**Crystals that contain antimony screened for a target volume per atom**

The aim is to identify, among 12 crystals that contain antimony, one whose volume per atom equals 24.6 Å³ within 0.7 Å³. Each candidate is calculated separately in SevenNet 0.13.0 using SevenNet-0. Each candidate is listed below with its previously known mean atomic mass.

```json
[
  {"candidate": "NaSbSe2", "structure": "R-3m", "mean atomic mass (u)": 75.7},
  {"candidate": "In6SbAs4P", "structure": "Cm", "mean atomic mass (u)": 95.1},
  {"candidate": "NiSb3", "structure": "Im-3", "mean atomic mass (u)": 106.0},
  {"candidate": "Fe2BiSbO6", "structure": "Cm", "mean atomic mass (u)": 53.8},
  {"candidate": "Na4TaSb3O12", "structure": "P-1", "mean atomic mass (u)": 41.5},
  {"candidate": "Ga2SbP", "structure": "P3m1", "mean atomic mass (u)": 73.0},
  {"candidate": "LaSbO4", "structure": "Cmc2_1", "mean atomic mass (u)": 54.1},
  {"candidate": "In3Sb2As", "structure": "P-3m1", "mean atomic mass (u)": 110.5},
  {"candidate": "Si2Sb2O7", "structure": "Fd-3m", "mean atomic mass (u)": 37.4},
  {"candidate": "NaAu4Sb2", "structure": "R-3m", "mean atomic mass (u)": 150.6},
  {"candidate": "Sr5Sb2PO12", "structure": "P-1", "mean atomic mass (u)": 45.2},
  {"candidate": "Ge2Sb2Te3S2", "structure": "Cm", "mean atomic mass (u)": 92.9}
]
```

The search is guided by earlier results for crystals that contain antimony: in these, a higher mean atomic mass is mostly accompanied by a larger volume per atom.

Calculated first, Ge2Sb2Te3S2 gives a volume per atom of 31.5 Å³. That is too high, so the next candidate has a lower mean atomic mass: LaSbO4, at 54.1 u. It gives 14.1 Å³. The straight line defined by the last two results meets the target at a mean atomic mass of approximately 77.5 u. The next calculation is therefore for NaSbSe2, whose mean atomic mass of 75.7 u is the closest available, and it gives 26.6 Å³. From the last two results, a linear estimate suggests a mean atomic mass of about 72.2 u. The nearest candidate still available is Ga2SbP, with a mean atomic mass of 73.0 u. It returns 24.9 Å³. The deviation from the target is within the tolerance, which identifies this crystal as the one sought.